# Finding the strain along [0001] under uniaxial stress at which CaBe2As2 (P-3m1) reaches a target volume per atom

Calculations with PBEsol in GPAW are used to find the strain along [0001] under uniaxial stress at which the volume per atom of CaBe2As2 (P-3m1) equals 17.27 Å³ within 0.02 Å³. The available settings are -2, -1, 0, +1 and +2 %. No other setting can be run.

Starting at 0 %, the result is 17.37 Å³. It is known that stretching a crystal usually gives it more volume. Because the current value is too high, the next run used −2 % and obtained 17.15 Å³. A linear estimate puts the target at roughly −0.9 %, so the next run is at −1 %, the closest setting. It gives 17.26 Å³. This is within the tolerance. The search is complete after three runs.